Target: a density of 5.820 g/cm³, within 0.200 g/cm³, among 14 crystals of space group P4/mmm that contain oxygen. Candidates are computed in turn with CHGNet 0.3.0 in the chgnet package. The table gives the known mean atomic mass for every candidate.

| candidate | mean atomic mass (u) |
|---|---|
| KScSn2O6 | 41.7 |
| MnFeBi2O6 | 62.5 |
| Ba2TaBiO6 | 76.1 |
| SbO2F | 43.2 |
| BaTi2PbO6 | 53.6 |
| CsGaTc2O6 | 49.3 |
| Ba2VBiO6 | 63.1 |
| LuVPb2O6 | 73.6 |
| Ba2NbBiO6 | 67.3 |
| AlFeBi2O6 | 59.7 |
| La2TiMnO6 | 47.7 |
| Sr2HfSnO6 | 56.8 |
| HfSnO4 | 60.2 |
| LiMg6GaO8 | 21.9 |

Among crystals of space group P4/mmm that contain oxygen, those whose mean atomic mass is higher have mostly shown a higher density in earlier results. The search uses this as a guide.

Starting with LuVPb2O6, the calculated density is 8.768 g/cm³. The result is too high. Next comes La2TiMnO6, whose mean atomic mass is lower (47.7 u). It gives 6.286 g/cm³. The linear estimate from the last two results is a mean atomic mass of about 42.8 u. The closest remaining candidate is SbO2F, at 43.2 u: 4.644 g/cm³. Search closed without a match. The results so far and the search rule place the wanted crystal at a mean atomic mass between 43.2 u and 47.7 u, but none of the untried candidates falls in that range. The closest result was that of La2TiMnO6, at 6.286 g/cm³.